In this section, the strain along [1-100] under uniaxial stress was sought at which the transverse strain of Li2TaNbO6 (R-3) reached 0.403 % to within 0.040 %. The runs were made with PW91 in SIESTA. No settings other than -2, -1, +1 and +2 % could be used for the runs.

The value obtained in the first run, at +1 %, was -0.214 %.

The current result was too low. As a crystal that is stretched in one direction usually shrinks across it, the setting was moved to -1 %, where the value came out at 0.193 %.

A straight line through the last two runs reached the target at about -2.0 %. The nearest available setting was -2 %, which gave 0.408 %.

With this value inside the tolerance, the search was complete after three runs.